## Crystals of three elements: screening by elastic constant C11

This entry searches 10 crystals of three elements for an elastic constant C11 of 388.12 GPa within 10.00 GPa. Each candidate is calculated in turn with optB88-vdW in SIESTA.

The table lists the mean nearest-neighbour distance of every candidate, taken from earlier calculations.

| candidate | structure | mean nearest-neighbour distance (Å) |
|---|---|---|
| ReTcO6 | P4/mmm | 1.8791 |
| GaInS2 | R3m | 2.4884 |
| Sn4Se3S | Pm-3m | 3.0366 |
| CdPSe3 | R-3 | 2.3679 |
| WMoO4 | P-6m2 | 2.0518 |
| Zn4Se3S | Pm-3m | 2.6679 |
| V6NiCu | Pm-3 | 2.3907 |
| La2PN | P4/mmm | 2.8668 |
| Sr3SnO | Pm-3m | 2.7849 |
| ZrHfN2 | P4/mmm | 2.2887 |

The candidates are crystals of three elements. Earlier results for crystals of three elements indicate that a larger mean nearest-neighbour distance mostly comes with a lower elastic constant C11, and this guides which candidate is tried. GaInS2 comes first and gives 80.75 GPa. This is too low, so a crystal with a smaller mean nearest-neighbour distance is next: ReTcO6, with 1.8791 Å. It gives 382.31 GPa. The search stops here, since this crystal meets the target. Total: two runs.